**Selecting among crystals that contain oxygen by electronic permittivity**

Using PBE in VASP 6.6.1, we calculate the electronic permittivity of 8 crystals that contain oxygen one by one until we find a value within 0.06 of 4.73. Keep in mind that the geometries come from an earlier relaxation with PBEsol.

From earlier calculations, the minimum direct gap of each candidate is already known:

```
candidate  structure  minimum direct gap (eV)
MgGeO3          C2/m                      2.8
BaTaSbO6        P312                      2.8
YInO3            R3c                      2.8
NaLi7O4           Cm                      4.4
ZnCdSn2O6         R3                      1.4
SiGe2SnO8         P1                      3.4
Li2HgGeO4     C222_1                      1.6
AlGa2InO6         R3                      2.8
```

Earlier results for crystals that contain oxygen show that those with a larger minimum direct gap mostly have a lower electronic permittivity. We use this to guide the choice of the next candidate.

Run 1: BaTaSbO6, giving 3.79.

To bring the value up toward the target, we try a smaller minimum direct gap. ZnCdSn2O6, at 1.4 eV, gives 4.74.

That result is within the tolerance, so this crystal is the one sought.